Finding the share of Mo replaced by W that gives ZrMo2N3 (Cmc2_1) the wanted mean nearest-neighbour distance

At which share of Mo replaced by W does the mean nearest-neighbour distance of ZrMo2N3 (Cmc2_1) reach 2.1753 Å, within 0.0006 Å? We answer this with calculations using PBEsol in VASP 6.6.1. One practical point before we go on: calculations can be done only at 0, 25, 50, 75 and 100 %.

At 25 %, the first calculation gives 2.1659 Å. The result is too low, but a single run does not show which way to move. A second run at 75 % gives 2.1727 Å. The linear estimate from the last two runs is about 94 %. The closest setting we can use is 100 %, which gives 2.1749 Å. This falls within the tolerance, so the search is finished.